One of 10 crystals that contain tellurium is to be found whose band gap is 0.683 eV, to within 0.070 eV. SCAN+rVV10 calculations in VASP 6.6.1 treat one candidate at a time.

The table lists the known mean atomic mass of each candidate.

```
candidate    structure  mean atomic mass (u)
CdTe          wurtzite                 120.0
GaCuTeS             Cc                  73.2
ZnTe       zinc blende                  96.5
Mg2TeS              Cm                  52.1
GeTe2        CdI2 type                 109.3
Sn4TeS7           P3m1                  68.9
Bi4Te4SO          P2/m                 139.4
ScSiTe3          P-31m                  91.2
Bi2Te2Se          R-3m                 150.4
Hg2TeSe          I-42d                 151.9
```

The choice uses a trend from earlier results for crystals that contain tellurium: where the mean atomic mass is higher, the band gap is mostly smaller.

1. Starting with ZnTe, the calculation gives 1.655 eV.
2. Since the value is too high, the next candidate has a higher mean atomic mass: Bi4Te4SO, with 139.4 u. Result: 0.334 eV.
3. A linear estimate puts the target at a mean atomic mass of about 128.1 u. CdTe, at 120.0 u, is the nearest remaining candidate and gives 0.988 eV.

All three runs are done, and none gives the wanted crystal. By the search rule and the results, its mean atomic mass should be between 120.0 u and 139.4 u, but no untried candidate falls there. The closest result was 0.988 eV, for CdTe.